Of 9 crystals of space group P4/mmm, the one whose elastic constant C12 equals 106 GPa to within 4 GPa is to be identified. Calculations are done singly, with PBEsol using the unnamed code.

The candidates and their formation energy, as obtained in earlier calculations, are as follows.

```
candidate	formation energy (eV/atom)
Al3RhIr2	-0.98
AlInIr6	-0.08
AlInPt6	-0.54
Al3Ni2Rh	-0.80
Ba2NbGaO6	-2.74
TaIr	-0.59
TaRh	-0.48
TaPt	-0.67
Al3Cu2Rh	-0.50
```

The choice is guided by a trend seen in earlier results for crystals of space group P4/mmm: where the formation energy is higher, the elastic constant C12 is mostly higher as well.

The first calculation, for AlInIr6, yielded 254 GPa. As the value is too high, the search moved to a lower formation energy, choosing Ba2NbGaO6 (-2.74 eV/atom). The calculation gave 103 GPa. This identifies the crystal in question, and no further candidates were examined.